Adjusting thickness of a film with (010) faces to reach a target mean nearest-neighbour distance in Pd5PtSi3 (Amm2)

This search looks for the thickness of a film with (010) faces that brings the mean nearest-neighbour distance of Pd5PtSi3 (Amm2) to 2.4024 Å within 0.0020 Å. All runs use PBEsol in the unnamed code. At present, the calculations can be carried out at 5.6, 11.1, 16.7 and 22.2 Å only.

A first run at 16.7 Å comes out at 2.4165 Å. The result lies above the target. To find out which way to move, a second run is made at 11.1 Å, giving 2.4020 Å. Here the result falls within the tolerance around the target 2.4024 Å, and the search ends.